**Which of the crystals of space group P-43m that contain sulfur has the wanted mean nearest-neighbour distance**

The task is to pick from 10 crystals of space group P-43m that contain sulfur one whose mean nearest-neighbour distance is 2.61 Å, to within 0.02 Å. I run r2SCAN calculations in VASP 6.6.1 for one candidate after another.

Known in advance is the mean atomic mass of each candidate, as follows.

\begin{tabular}{lr}
\hline
candidate & mean atomic mass (u) \\
\hline
Li4SO & 12.6 \\
Au4SO & 139.3 \\
VCu3S4 & 46.2 \\
ZnHg3S4 & 99.4 \\
Zn3HgS4 & 65.6 \\
Hg4Se3S & 133.9 \\
Cd4Se3S & 89.8 \\
ZnCu3S4 & 48.0 \\
Cu3BiS4 & 66.0 \\
Hg4Te3S & 152.2 \\
\hline
\end{tabular}

Among crystals of space group P-43m that contain sulfur, a higher mean atomic mass has mostly gone with a larger mean nearest-neighbour distance in earlier results, and this guides my choice. I start with Hg4Te3S, whose mean nearest-neighbour distance comes out as 2.71 Å. To bring the value down I need a lower mean atomic mass, so I calculate Hg4Se3S (133.9 u) and find 2.62 Å. The result is within the tolerance, so this is the crystal I wanted.